The search covers 9 crystals of space group Cm. Transverse speed of sound is calculated successively with SevenNet-l3i5 in SevenNet until a value within 0.080 km/s of 2.088 km/s is found. The following table lists the known mean atomic mass of each candidate.

| candidate | mean atomic mass (u) |
|---|---|
| Al3Ga3AsP5 | 43.33 |
| ScAlGa2N4 | 33.43 |
| Na4SiGeS5O | 30.75 |
| Cd6Te3Se2S | 103.94 |
| LaScTa2O8 | 56.15 |
| TaNbAl2O8 | 37.98 |
| AlGa5P3N3 | 42.55 |
| Mg2Cd3Te4Se | 97.52 |
| W3GeSn2O15 | 52.46 |

Among crystals of space group Cm, a higher mean atomic mass has mostly gone with a lower transverse speed of sound in earlier results, and the search uses this.

The search starts with Al3Ga3AsP5, which gives 3.392 km/s. Since the value is above the target, Mg2Cd3Te4Se is chosen for its higher mean atomic mass (97.52 u). Result: 1.615 km/s. Since the value is below the target, LaScTa2O8 is chosen for its lower mean atomic mass (56.15 u). Result: 2.457 km/s. No untried candidate has a mean atomic mass in the interval from 56.15 u to 97.52 u, which is where the results so far and the search rule place the wanted crystal. The search therefore ended without finding it. The closest result was 2.457 km/s, obtained for LaScTa2O8.